This page follows a search among 12 crystals that contain lead for an elastic constant C44 of 61.8 GPa, within 2.0 GPa. Each candidate gets its own PBEsol calculation in GPAW.

Earlier calculations give the mean nearest-neighbour distance for every candidate, as the following table shows.

| candidate | mean nearest-neighbour distance (Å) |
|---|---|
| CdPb2Te2S (P-3m1) | 2.98 |
| Y3PbC (Pm-3m) | 2.63 |
| SnPbSeS (R3m) | 2.92 |
| SrHf2PbO6 (P4/mmm) | 2.23 |
| Ba2TiPbO6 (Fm-3m) | 2.17 |
| SrPbO3 (cubic perovskite) | 2.29 |
| Si6SnPb (R3m) | 2.44 |
| PbO (rock salt) | 2.59 |
| MgHgPb2As4 (I-4) | 2.64 |
| Ca2PbN2 (I4/mmm) | 2.26 |
| KPbF3 (cubic perovskite) | 2.58 |
| OsPb (P2_13) | 2.74 |

Earlier results for crystals that contain lead show that those with a larger mean nearest-neighbour distance mostly have a lower elastic constant C44. We use this to guide the choice.

1. Our first calculation, for Y3PbC, yields 57.9 GPa.
2. Since the value is too low, we try KPbF3, which has a smaller mean nearest-neighbour distance (2.58 Å). It gives 6.2 GPa.
3. For KPbF3, the value goes the wrong way, which shows that the mean nearest-neighbour distance is not all that counts. Since the value is too low, we try SrHf2PbO6, which has a smaller mean nearest-neighbour distance (2.23 Å). It gives 74.5 GPa.
4. From the last two points, a straight line gave about 2.30 Å for the mean nearest-neighbour distance at the target. SrPbO3, with 2.29 Å, was nearest among those left and gave 49.2 GPa.
5. Fitting a straight line to the last two results gives about 2.26 Å for the mean nearest-neighbour distance. The closest candidate left is Ca2PbN2 (2.26 Å), which yields 61.0 GPa.

This crystal matches the target of 61.8 GPa, and the search ends.